Determination of the strain along [001] under uniaxial stress at which Zn7HgTe7Se (Pm) attains a specified band gap

The strain along [001] under uniaxial stress at which the band gap of Zn7HgTe7Se (Pm) reaches 1.043 eV, within 0.008 eV, is sought. It is determined by calculations with r2SCAN in GPAW. Runs are limited to the following settings: -2, -1, 0, +1 and +2 %.

At 0 %, a value of 1.010 eV is obtained.

The value is below the target, and the direction of change is not yet known, so -1 % is tried next. It gives 1.047 eV.

The target of 1.043 eV is thus reached within the tolerance, and the search ends here.